How we picked a crystal by its effective hole mass from crystals of three elements

The question was which of 13 crystals of three elements had an effective hole mass of 0.4 mₑ, within 0.1 mₑ. We calculated the effective hole mass one candidate at a time, with LDA in FLEUR. All the crystal structures had been relaxed beforehand with rev-vdW-DF2, and those were the structures the calculations used. Earlier calculations had already given us the band gap of all the candidates. They are listed here.

| candidate | structure | band gap (eV) |
|---|---|---|
| GeSnSe2 | P2_1/m | 0.50 |
| GeSnS2 | Pmn2_1 | 0.75 |
| HgPbS2 | R3m | 0.71 |
| CdPbBr4 | P2/m | 2.46 |
| CdPb2Br6 | P3m1 | 2.07 |
| BAsN2 | R3m | 1.37 |
| Ca3SnBr8 | P3m1 | 2.18 |
| CdSn3O4 | Cm | 0.83 |
| Ge2Sb2S5 | P-3m1 | 0.31 |
| HfPtS4 | P2/m | 0.59 |
| GePbO2 | P4mm | 0.98 |
| PtSnS4 | P3m1 | 0.59 |
| ZrSnCl6 | P-31m | 2.28 |

Among crystals of three elements, earlier results showed a larger band gap mostly going with a larger effective hole mass, and that guided which candidate we picked.

Our first calculation was for BAsN2 and gave an effective hole mass of 1.4 mₑ. It was too high, so we went for a crystal with a smaller band gap. That was Ge2Sb2S5, at 0.31 eV, and it came out at 0.4 mₑ. That result met the target, and we were done after two runs.